The task: find the biaxial strain in the (001) plane at which TiCrCN (Pmmm) has a volume per atom of 9.72 Å³, give or take 0.03 Å³. Calculations with PET-OMat-S, run in UPET 0.3.1, will answer it. Before you choose, check which settings are available. The calculations exist only for -1.2, 0, +1.2 and +2.4 %.

Starting at 0 %, the result is 9.51 Å³. So far the value is too low. Since stretching a crystal usually gives it more volume, the next setting should lie on the side this points to, so we try +2.4 %. It gives 9.87 Å³. Using a straight line through the two latest results, the estimate is about +1.4 %. The closest setting we can use is +1.2 %, and it yields 9.70 Å³. Since this lies within the tolerance, no further runs are needed.

Here is a summary of all the runs, arranged in the order in which they were performed.

| strain (%) | volume per atom (Å³) |
|---|---|
| 0 | 9.51 |
| 2.4 | 9.87 |
| 1.2 | 9.70 |